Selection among crystals that contain silver by minimum direct gap

A crystal with a minimum direct gap of 1.2 eV within 0.1 eV is sought among 9 crystals that contain silver. The calculations, performed one candidate at a time, employ optB88-vdW in CP2K. All calculations were performed on structures previously relaxed at the r2SCAN level.

Known values of mean atomic mass for the candidates are given below.

| candidate | structure | mean atomic mass (u) |
|---|---|---|
| Ag3PS3 | R3c | 64.39 |
| Cs2AgSbCl6 | Fm-3m | 70.81 |
| AlAgO2 | P6_3/mmc | 41.71 |
| AgI | Cmcm | 117.39 |
| Ag3AsSe3 | R3c | 90.78 |
| Cs2YAgCl6 | Fm-3m | 67.53 |
| Rb2AgSbCl6 | Fm-3m | 61.33 |
| Cs2InAgCl6 | Fm-3m | 70.12 |
| Cs2AgPCl6 | Fm-3m | 61.74 |

The choice of the next candidate is informed by earlier results for crystals that contain silver, in which the minimum direct gap tends to be smaller where the mean atomic mass is higher. For the first candidate, Ag3PS3, the calculation yields 1.7 eV. The result being too high, the search proceeds to Cs2AgSbCl6, whose mean atomic mass of 70.81 u is higher. It returns 2.4 eV. For Cs2AgSbCl6, the value departed from the target against expectation, so the mean atomic mass alone does not determine the outcome. The search proceeds nonetheless. With the result too high, Ag3AsSe3 is selected for its higher mean atomic mass (90.78 u). Its calculated value is 1.2 eV. This crystal is therefore the one sought, and the search ends after three runs.